# Selecting a crystal with a target density from crystals of space group P4/nmm

To identify a crystal with a density of 8.235 g/cm³ (tolerance 0.400 g/cm³) among 16 crystals of space group P4/nmm, PBE calculations were run in VASP for one candidate at a time. The following table gives the mean atomic mass of each candidate, which was available beforehand.

```
candidate   mean atomic mass (u)
LuN                        94.49
Cd3SiO5                    49.48
PBrF4                      31.14
TaAsO5                     47.98
MnAlGe                     51.52
LaZnNO                     58.57
BaWGe                     131.27
CrWN                       83.28
SrPt2As2                  125.52
NdFeSi                     76.06
TiMn2Co4Sb                 64.40
Pt2Bi                     199.71
ZrCoAs                     75.03
CoNiSi4                    38.33
CaNiBN                     30.90
CsLiCl2                    52.69
```

Earlier results for crystals of space group P4/nmm showed that those with a higher mean atomic mass mostly had a higher density. This guided the choice of candidates.

The search began with SrPt2As2, which gave 10.146 g/cm³. Since the value exceeded the target, the next candidate had a lower mean atomic mass. This was LuN (94.49 u), which gave 10.671 g/cm³. Contrary to the expected trend, LuN gave a value further from the target, which showed that the mean atomic mass was not the sole factor. The search was continued. As the last result was too high, the search moved to a lower mean atomic mass and took TiMn2Co4Sb (64.40 u), giving 8.210 g/cm³. This matched the target of 8.235 g/cm³ within the tolerance, so this crystal was the one being looked for.